Sifting through crystals that contain tellurium for a given volume per atom

Which of 11 crystals that contain tellurium has a volume per atom of 9.59 Å³, within 0.60 Å³? Calculations with PBE in GPAW, one candidate at a time, can find out.

Known values of mean atomic mass for all candidates are collected below.

| candidate | structure | mean atomic mass (u) |
|---|---|---|
| Ga2PbTe4 | I-4m2 | 122 |
| Zn4TeSeS2 | Cm | 67 |
| Ta2NbTe6 | Cm | 136 |
| PtTeSe | P-3m1 | 134 |
| Zn3TeSeS | P3m1 | 72 |
| Al2TeO6 | P4_2/mnm | 31 |
| CoNiTe4 | P-3m1 | 105 |
| Ni2TeCS2 | P2_1 | 54 |
| NbTeO | Cmmm | 79 |
| Ge3Sn2Te5 | Cm | 109 |
| Ce2TeO2 | I4/mmm | 88 |

Guided by earlier results for crystals that contain tellurium, the search relies on the finding that those with a higher mean atomic mass mostly show a larger volume per atom. To begin, NbTeO is calculated. Its volume per atom is 18.75 Å³. Since the value is above the target, Al2TeO6 follows, its mean atomic mass of 31 u being lower. It returns 9.96 Å³. At 9.96 Å³, Al2TeO6 is close enough to 9.59 Å³. It took two runs.